At what biaxial strain in the (0001) plane does the volume per atom of SiC2 (P-3m1) reach 8.97 Å³, within 0.02 Å³? This is determined by calculations with PET-OMAD-S in UPET. Runs may be made at -1, -0.5, 0, +0.5 and +1 %. No other settings are possible.

The initial run at 0 % gives a value of 9.04 Å³.

The value obtained is too high. Physically, stretching a crystal usually gives it more volume. The search accordingly proceeds to -1 %, with a result of 8.88 Å³.

By a linear estimate from the last two runs, the target lies near -0.44 %. The closest available setting, -0.5 %, gives 8.96 Å³.

The result lies within the tolerance of the target value, so the search is complete after three runs.

The following table gives every run described so far, in order of execution.

```
strain (%)  volume per atom (Å³)
0                           9.04
-1                          8.88
-0.5                        8.96
```